Among 10 films that contain phosphorus, the workflow seeks one with an ionisation energy within 0.05 eV of 5.01 eV, calculating the ionisation energy with PBEsol in Quantum ESPRESSO 7.5 for one candidate at a time.

The following mean nearest-neighbour distances come from earlier calculations on the candidates.

```
candidate          crystal structure    film  mean nearest-neighbour distance (Å)
NaLaCd4P4(100)                  P2/m  21.0 Å                               2.6433
AlIn2SbP2(010)                  Imm2   4.2 Å                               2.4648
Ga5Sb2As2P(11-20)                R3m   6.2 Å                               2.4578
AlPS4(100)                       I-4  11.1 Å                               2.0819
In5As2P3(11-20)                  R3m   4.2 Å                               2.5102
ZnIn4P4S(11-20)                  R3m   6.2 Å                               2.4494
AlInP2(11-20)                    R3m   4.0 Å                               2.3515
AlGa3As2P2(010)                   Cm   3.9 Å                               2.3248
CaCd2P2(11-20)                 P-3m1   4.3 Å                               2.6121
Al2AsP(11-20)                    R3m   5.9 Å                               2.3684
```

Within films that contain phosphorus, candidates with a larger mean nearest-neighbour distance have mostly shown a lower ionisation energy in earlier results, which directs the selection. AlIn2SbP2(010) comes first and gives 4.55 eV. This is too low, so the next candidate has a smaller mean nearest-neighbour distance: AlGa3As2P2(010), with 2.3248 Å. It gives 5.50 eV. The last two results give a linear estimate of about 2.3970 Å for the mean nearest-neighbour distance, so Al2AsP(11-20), at 2.3684 Å, is next. It gives 5.46 eV. Next, with a larger mean nearest-neighbour distance: Ga5Sb2As2P(11-20) (2.4578 Å), giving 4.91 eV. The linear estimate from the last two results is a mean nearest-neighbour distance of about 2.4415 Å. The closest candidate left is ZnIn4P4S(11-20), at 2.4494 Å, which gives 5.26 eV. After five runs, the search stops with no crystal found. The results and the guiding rule place the required mean nearest-neighbour distance between 2.4494 Å and 2.4578 Å. None of the remaining candidates lies there, and the nearest value obtained is 4.91 eV, for Ga5Sb2As2P(11-20).